Target: a density of 9.813 g/cm³ for CdHgO2 (P4/mmm), within 0.010 g/cm³. I vary the biaxial strain in the (001) plane and calculate with PBE, using VASP 6.6.1. I have no settings other than 0, +0.8, +1.6 and +2.4 % to work with.

The first run, at 0 %, gives 9.964 g/cm³. I need to correct a value that is too high. Given that stretching a crystal usually lowers its density, the setting to try is +1.6 %. It yields 9.851 g/cm³. A straight line through the last two runs reaches the target at about +2.14 %. The nearest setting available is +2.4 %, which gives 9.786 g/cm³. The search ends without a match. +1.6 % and +2.4 % are neighbouring settings whose results bracket 9.813 g/cm³, yet both miss the tolerance. I keep +2.4 % as the closest, at 9.786 g/cm³. Interpolating linearly, 9.813 g/cm³ would be reached at about +2.07 %.